I searched for the pressure that gives K3Bi (Fm-3m) a density of 3.724 g/cm³, accepting a deviation of 0.020 g/cm³. All runs used r2SCAN with VASP 6.6.1. No settings other than 0, 0.5, 1 and 1.5 GPa can be used for the runs.

At 0 GPa, the calculation gives 3.400 g/cm³. Because pressure raises the density, and the current value is too low, the appropriate next step is 1 GPa. The run there gives 3.627 g/cm³.

A straight line through the last two runs reaches the target at about 1.43 GPa. The nearest available setting is 1.5 GPa, which gave 3.726 g/cm³. The result is within the tolerance, which ends the search after three runs.